We search 14 crystals that contain lanthanum for a formation energy of -2.41 eV/atom. The tolerance is 0.10 eV/atom. Candidates are calculated one after the other with PBEsol in GPAW 26.7.0.

The mean atomic mass is known for every candidate. It is listed below.

```
candidate   structure  mean atomic mass (u)
LaFe2SbO6         R32                    47
LaPd2As2       I4/mmm                   100
LaMn4Al8       I4/mmm                    44
CsLaPb2O6      P4/mmm                    78
La2TiGeO7      Cmc2_1                    46
LaScSi2O7          C2                    32
CaLaIn2        I4/mmm                   102
NaLaTaFeO6      F-43m                    49
KLaTi2O6         Amm2                    37
LaAgW2Se8         I-4                   104
LaAlGe          P-6m2                    80
CsLaSn2O6       I-42m                    61
CsLaSi2O6      P4/mmm                    42
LaVN2F2          Imma                    43
```

Earlier results for crystals that contain lanthanum show that a higher mean atomic mass mostly goes with a higher formation energy. This guides the choice.

First, CaLaIn2: the formation energy is -0.54 eV/atom.

Since the value is too high, we try CsLaSn2O6. Its mean atomic mass of 61 u is lower. The result is -2.07 eV/atom.

A linear estimate from the last two results points to a mean atomic mass near 52 u. The closest remaining candidate is NaLaTaFeO6 (49 u). Its result is -2.49 eV/atom.

The result is close enough to -2.41 eV/atom, so this is the crystal looked for.